Which biaxial strain in the (0001) plane gives SiGe (R-3m) a mean nearest-neighbour distance of 2.3927 Å, within 0.0006 Å? Calculations with MACE-MPA-0 in MACE will tell us. The runs available to us cover -0.75, 0, +0.75 and +1.5 %, and nothing in between.

We start at 0 % and get 2.3996 Å. So far the result is too high. We know that stretching a crystal usually moves its atoms apart. That points us to -0.75 %, which comes out at 2.3923 Å. That is within the tolerance, so we stop.